The question is which of 11 crystals of space group R-3 has a formation energy of -2.5997 eV/atom, within 0.1000 eV/atom. The formation energy is calculated with PBEsol in VASP 6.6.1, one candidate at a time. Values of the volume per atom from earlier calculations are available for all candidates and are shown below.

| candidate | volume per atom (Å³) |
|---|---|
| Sc2O3 | 12.203 |
| NaNbO3 | 12.800 |
| GaBiO3 | 14.402 |
| Sc2AlRuO6 | 10.473 |
| Y2AlNiO6 | 10.192 |
| Ta3Se8 | 23.337 |
| MgTiAl2O6 | 9.923 |
| ZnSnBr6 | 27.308 |
| La4Al3GaO12 | 11.017 |
| CaMnO3 | 11.335 |
| TiSnO3 | 15.258 |

For crystals of space group R-3, earlier calculations indicate that where the volume per atom is larger, the formation energy is mostly higher as well. This trend steers the search.

The crystal Ta3Se8 comes first, and its formation energy turns out to be -0.3824 eV/atom. That is too high, so a crystal with a smaller volume per atom is chosen next: Sc2AlRuO6, whose volume per atom is 10.473 Å³. It gives -2.6981 eV/atom. The value is close enough to the target of -2.5997 eV/atom, so the search ends with this crystal.